Our goal is to find, among 8 crystals that contain silver, a crystal with a minimum optical phonon frequency of 62 cm⁻¹, to within 3 cm⁻¹. The minimum optical phonon frequency is calculated with HSE06 in the unnamed code, one candidate at a time. From earlier calculations, we already know the volume per atom of each candidate:

| candidate | volume per atom (Å³) |
|---|---|
| In5Ag (P4/mmm) | 24.79 |
| Cu5Ag (P4/mmm) | 13.00 |
| CuAg (WC type) | 15.11 |
| ZnAg2SnS4 (I-4) | 23.29 |
| CdCuAgSiS4 (I-4) | 20.87 |
| ZnAg2SiSe2S2 (C2) | 22.65 |
| Al4Co2AgRu (I4/mmm) | 12.74 |
| LiAgB2O4 (I-4) | 8.47 |

Earlier results give a useful rule for crystals that contain silver: where the volume per atom is larger, the minimum optical phonon frequency is mostly lower. We let this guide the choice.

1. We begin with LiAgB2O4. The calculation gives 128 cm⁻¹.
2. Too high. CdCuAgSiS4, whose volume per atom is 20.87 Å³, is larger in volume per atom and gives 50 cm⁻¹.
3. With the value below the target, CuAg is tried next for its smaller volume per atom of 15.11 Å³. The result is 80 cm⁻¹.

After three runs, the picture is this. Based on our results and the rule behind the search, the wanted crystal should have a volume per atom between 15.11 Å³ and 20.87 Å³. When we check the untried candidates, not one of them has a volume per atom in that interval. So we close the search without finding it. For reference, the closest value we saw was CdCuAgSiS4's, 50 cm⁻¹.